Screening crystals that contain ruthenium for a given density

Among 11 crystals that contain ruthenium, the search looks for a density of 5.999 g/cm³, allowing 0.200 g/cm³. Each candidate is calculated separately with SevenNet-l3i5 in SevenNet 0.13.0. Known beforehand for all candidates is the mean atomic mass, given here:

| candidate | mean atomic mass (u) |
|---|---|
| RuGe3O8 (Immm) | 37.2 |
| Co3Ru (R-3m) | 69.5 |
| RuMoSi (half-Heusler) | 75.0 |
| TiNb3Ru4 (Cmmm) | 91.4 |
| Co3Ni3Ru2 (P-4m2) | 69.4 |
| Sr2NbRuO6 (C2/m) | 46.5 |
| CuAgIrRu (P4mm) | 116.2 |
| AlCuIrRu (P4mm) | 96.0 |
| Al8Co3Ru5 (Pmmm) | 56.1 |
| LiRuSn4 (I4/mcm) | 97.1 |
| Al3Ni2Ru (P-3m1) | 49.9 |

The search is guided by earlier results for crystals that contain ruthenium, in which a higher mean atomic mass mostly came with a higher density. The calculation for LiRuSn4 comes first and yields 7.602 g/cm³. Too high. A crystal with a lower mean atomic mass is chosen, RuMoSi (75.0 u), and gives 7.747 g/cm³. The result for RuMoSi runs against the expected trend. The mean atomic mass does not fully determine the outcome. Further candidates follow. Since the value is above the target, the search moves to a lower mean atomic mass. Al8Co3Ru5, at 56.1 u, yields 7.194 g/cm³. Above target, so the next candidate is Sr2NbRuO6, with a lower mean atomic mass of 46.5 u. It gives 5.910 g/cm³. This matches 5.999 g/cm³ within the tolerance. The search ends here.